The aim is to find, among 14 crystals that contain lead, one with an effective electron mass of 0.12 mₑ, within 0.02 mₑ. Candidates are calculated one at a time with LDA in SIESTA. PBE was used beforehand to relax the crystal structures. Earlier calculations give the minimum direct gap for each candidate, as listed below.

```json
[
  {"candidate": "Cs2GePbCl6 (P4/mmm)", "minimum direct gap (eV)": 1.3},
  {"candidate": "Mg2Pb2TeSe3 (P3m1)", "minimum direct gap (eV)": 1.7},
  {"candidate": "HgSnPb4S6 (P-3m1)", "minimum direct gap (eV)": 0.4},
  {"candidate": "Rb2SrPbBr6 (P2_1/c)", "minimum direct gap (eV)": 2.5},
  {"candidate": "ZrTiPb2O6 (P4/mmm)", "minimum direct gap (eV)": 1.6},
  {"candidate": "TiSnPb2O6 (P4/mmm)", "minimum direct gap (eV)": 1.8},
  {"candidate": "Nb2Pb2O7 (Fd-3m)", "minimum direct gap (eV)": 1.1},
  {"candidate": "Cs2GePbI6 (P4/mmm)", "minimum direct gap (eV)": 0.8},
  {"candidate": "HfSnPb2O6 (P4/mmm)", "minimum direct gap (eV)": 2.4},
  {"candidate": "SrAg4PbO4 (C2)", "minimum direct gap (eV)": 1.9},
  {"candidate": "Sr2ZrPbO6 (P4/mmm)", "minimum direct gap (eV)": 0.8},
  {"candidate": "TaPb2BiO6 (Fm-3m)", "minimum direct gap (eV)": 1.1},
  {"candidate": "HgSnPb4Se6 (P-3m1)", "minimum direct gap (eV)": 0.3},
  {"candidate": "BaZr2PbO6 (Pmm2)", "minimum direct gap (eV)": 3.4}
]
```

For crystals that contain lead, earlier results indicate that the effective electron mass is mostly larger where the minimum direct gap is larger, which informs the choice of candidate. First, Cs2GePbCl6 is calculated, giving 0.27 mₑ. Too high. Next comes Cs2GePbI6, whose minimum direct gap is smaller at 0.8 eV, and it gives 0.16 mₑ. Drawing a straight line through the last two results points to a minimum direct gap of about 0.6 eV. HgSnPb4S6, with 0.4 eV, is nearest among those left and gives 0.16 mₑ. Since the result is too high, HgSnPb4Se6 is chosen for its smaller minimum direct gap (0.3 eV). It gives 0.13 mₑ. Here the result falls within the tolerance, identifying this crystal as the one looked for.